**Which of the crystals of space group R32 meets a target maximum zone-centre phonon frequency without LO shift**

The aim is to find, among 10 crystals of space group R32, one with a maximum zone-centre phonon frequency without LO shift of 651.6 cm⁻¹, within 20.0 cm⁻¹. Candidates are calculated one by one with PBEsol in VASP.

The table lists the volume per atom for each candidate, taken from earlier calculations.

| candidate | volume per atom (Å³) |
|---|---|
| LaYAl2S6 | 19.469 |
| LaAl2InO6 | 10.447 |
| LaYAl2Se6 | 22.802 |
| MgGeO3 | 9.692 |
| Nb3W5 | 16.596 |
| Sc5AlN6 | 12.651 |
| LaYAl2O6 | 10.459 |
| AlInO3 | 10.591 |
| GaInS3 | 19.925 |
| KLiNb2O6 | 11.903 |

Among crystals of space group R32, earlier results link a larger volume per atom to a lower maximum zone-centre phonon frequency without LO shift in most cases. The search uses this.

Candidate one is LaYAl2Se6, at 314.0 cm⁻¹. Since the result lies below the target, Nb3W5 comes next, with a smaller volume per atom of 16.596 Å³. Its value is 277.8 cm⁻¹. The value of Nb3W5 went the wrong way, so the volume per atom does not settle the result on its own. The search continues. Since the result lies below the target, LaAl2InO6 comes next, with a smaller volume per atom of 10.447 Å³. Its value is 744.9 cm⁻¹. The last two results, joined by a straight line, place the target at a volume per atom of about 11.675 Å³. KLiNb2O6, at 11.903 Å³, is nearest and gives 891.5 cm⁻¹. Against the rule of thumb, KLiNb2O6 lands further from the target. The volume per atom alone does not decide the outcome, and the search continues. Since the result lies above the target, Sc5AlN6 comes next, with a larger volume per atom of 12.651 Å³. Its value is 659.9 cm⁻¹. With this result, the crystal sought is found after five runs.